Using VASP with HSE06, we search for the biaxial strain in the (001) plane at which Nb3Si (Pm-3n) has a density of states near the Fermi level of 0.68 states/eV per atom, to within 0.01 states/eV per atom. We took structures that had already been relaxed with r2SCAN. Runs can be done at -2.25, -1.5, -0.75 and 0 %, but not at any setting in between or beyond.

We start at 0 % and get 0.89 states/eV per atom. The value from the first run, taken at one end of the settings, is too high. Settings on one side are all that is left to try. Next comes -0.75 %, giving 0.82 states/eV per atom. A straight line through the last two runs reaches the target at about -2.25 %. The nearest available setting is -2.25 %, which gives 0.68 states/eV per atom. That is close enough to the target of 0.68 states/eV per atom, so the search ends after three runs.

For reference, here are all the runs in the order they were carried out.

| strain (%) | DOS within 0.2 eV of the Fermi level (states/eV per atom) |
|---|---|
| 0 | 0.89 |
| -0.75 | 0.82 |
| -2.25 | 0.68 |